## Finding the biaxial strain in the (0001) plane that gives ZnGeN2 (R3m) the desired in-plane stress

The search described below seeks the biaxial strain in the (0001) plane at which ZnGeN2 (R3m) has an in-plane stress of 5.28 GPa, within 0.50 GPa, with every run done with PW91 in SIESTA 5.4.2. Runs are available at -1.6, -0.8, +0.8 and +1.6 % and at no other settings, which means the setting in question can only be one of these.

Starting at -1.6 %, the calculation gives -5.55 GPa. It is known that more stretching needs more tensile stress. With the current value too low, this pointed the search toward +0.8 %, and the run there gave 2.55 GPa. From a straight line through the last two runs, the target should be reached at about +1.61 %. The next run is therefore made at +1.6 %, the nearest setting available, and gives 4.93 GPa. Since the value is within the tolerance, the search ends at this run, having used three runs in total.